At what strain along [11-20] under uniaxial stress does the density of CdCu2 (P6_3/mmc) come to 8.97 g/cm³, within 0.01 g/cm³? This is settled by calculations with PET-OMat-S in UPET 0.3.1. No settings other than -2, -1, 0, +1 and +2 % were accessible to the calculations.

The first run, at 0 %, gives 8.95 g/cm³.

It is known that stretching a crystal usually lowers its density. As the current value is too low, the next run uses -1 % and gives 8.97 g/cm³. This is close enough to the target, and two runs suffice.